### A worked example: setting the lattice parameter c of Li2NbOsS6 (R-3) through the pressure

In this example we ask at which pressure the lattice parameter c of Li2NbOsS6 (R-3) reaches 15.7492 Å, within 0.0200 Å. We answer the question with calculations using PBEsol in VASP. The available settings are limited to 0, 2, 4, 6 and 8 GPa, and the answer must be sought among these.

Our starting point is 0 GPa, which gives 15.8519 Å. The current value is too high. From physics we expect the following: pressure usually shortens the lattice parameters. Following this, we continue with 4 GPa and obtain 15.6626 Å. The last two runs define a straight line, which crosses the target at approximately 2.2 GPa. At the nearest available setting, 2 GPa, we obtain 15.7512 Å. The result meets the target of 15.7492 Å within the tolerance, and no further runs are needed.